Problem: determine the biaxial strain in the (10-10) plane that gives Sc2InN3 (P-3m1) a density of 5.865 g/cm³ ± 0.020 g/cm³. Method: r2SCAN, as run in the unnamed plane-wave code. For this question, the available settings are -2, -1, 0, +1 and +2 % only.

The first run, at 0 %, gives 5.791 g/cm³. So far the value is too low. It is known that stretching a crystal usually lowers its density. The search therefore moves to -1 %, with the result 5.877 g/cm³. The result lies within the tolerance of the target value, and the search stops after two runs. If the runs are interpolated, the setting that gives exactly 5.865 g/cm³ is about -0.86 %.